Tuning the minimum direct gap of Hf2Ti3O10 (R-3m) by pressure

This search concerned the pressure needed for Hf2Ti3O10 (R-3m) to reach a minimum direct gap of 2.372 eV, within 0.006 eV. The minimum direct gap was calculated with PBE+U, using VASP. The structures used here had previously been relaxed with PBE. Runs could be performed only at 0, 5, 10 and 15 GPa.

The first run, at 0 GPa, gave 2.260 eV. At the outermost setting the value was too low. This left the settings on one side only, and of these 10 GPa was taken next. It gave 2.339 eV. Drawing a straight line through the last two results placed the target near 14.2 GPa. The closest setting available was 15 GPa, and it gave 2.373 eV. The search was therefore finished, having reached 2.372 eV within the tolerance.